### Tuning the density of In4Ag3 (I4/mmm) by biaxial strain in the (001) plane

The aim is to find the biaxial strain in the (001) plane at which the density of In4Ag3 (I4/mmm) reaches 9.33 g/cm³, within 0.02 g/cm³. Calculations with LDA in VASP are used to answer this. Calculations are available only at -3, -1.5, 0, +1.5 and +3 %, so the question can be answered only for these settings.

For the first run, at +1.5 %, the value obtained is 9.23 g/cm³.

Given that stretching a crystal usually lowers its density, and that the present value is too low, the setting -1.5 % follows. Its result is 9.47 g/cm³.

A straight line through the last two runs reaches the target at about +0.3 %. The nearest available setting is 0 %, which gives 9.34 g/cm³.

That value is acceptable, and the search is complete.